Among 15 crystals that contain lead, a crystal with an effective hole mass of 0.61 mₑ, within 0.07 mₑ, is sought. Candidates are calculated one after the other with mBJ in VASP. All calculations were performed on structures previously relaxed with PBEsol. Values of band gap from earlier calculations are given below for each candidate.

```
candidate    structure  band gap (eV)
SrHf2PbO6     P4_2/mcm           4.37
MgPbS2            P3m1           2.00
TiSnPb2O6         I4mm           3.01
PbPS3           P2_1/c           2.95
ZnPbSeS           P3m1           1.38
Pb2O3           P2_1/c           1.59
Ge4PbTe2Se3        R3m           0.53
Hf2SiPbO8        I-4m2           3.43
Si2SnPbO8         Imm2           2.47
HfTiPb2O6         Imm2           3.09
ZrHfPb2O6         I4/m           3.19
GePbSeS            R3m           0.54
ZnPbTeSe          P3m1           1.14
CsRbPb2I6       P4/mmm           1.79
Pb5TeS4          I-4m2           1.22
```

The selection is guided by a trend seen in earlier results for crystals that contain lead: where the band gap is larger, the effective hole mass is mostly larger as well.

A first calculation was made for SrHf2PbO6, giving 0.70 mₑ.

The last result lies above the target, which points to a crystal with a smaller band gap. Hf2SiPbO8, at 3.43 eV, produces 1.61 mₑ.

With Hf2SiPbO8, the result moved in the wrong direction, contrary to the rule of thumb. The band gap alone is evidently not decisive, and the search was carried on. Since the result was too high, Pb2O3 was chosen next for its smaller band gap of 1.59 eV. A value of 2.02 mₑ was obtained.

The result for Pb2O3 moved away from the target, against the rule of thumb, so the band gap is evidently not all that counts. The search was continued. Since the result was too high, Ge4PbTe2Se3 was chosen next for its smaller band gap of 0.53 eV. A value of 0.08 mₑ was obtained.

Drawing a straight line through the last two results gives a band gap of about 0.82 eV for the target. Among those left, GePbSeS (0.54 eV) is nearest, and it yielded 0.12 mₑ.

Since the result was too low, ZnPbSeS was chosen next for its larger band gap of 1.38 eV. A value of 0.61 mₑ was obtained.

With this result, the crystal sought is identified, and the search is stopped.